### Adjustment of pressure to set the change in volume per atom of ZnPbTe2 (I4/mcm)

At what pressure does the change in volume per atom of ZnPbTe2 (I4/mcm) equal −2.8 % to within 0.4 %? This is determined by PBEsol calculations in GPAW 26.7.0. Calculations are available only at the following settings: 1, 2, 3 and 4 GPa.

Starting at 1 GPa, the result is −2.0 %. With 3 GPa, the next run gives −5.4 %. This setting was chosen because the first run, made at the outermost available setting, gave a value above the target, which leaves settings on one side only.

The runs at 1 GPa and 3 GPa bracket the target, so 2 GPa, lying between them, is calculated next and gives −3.8 %. The target −2.8 % is bracketed by the results for the adjacent settings 1 GPa and 2 GPa, and neither result is within the tolerance. Of the two, 1 GPa comes closer, at −2.0 %. Interpolating linearly, the target would be reached near 1.4 GPa.

The runs are summarized in the following table, in chronological order.

| pressure (GPa) | change in volume (%) |
|---|---|
| 1 | −2.0 |
| 3 | −5.4 |
| 2 | −3.8 |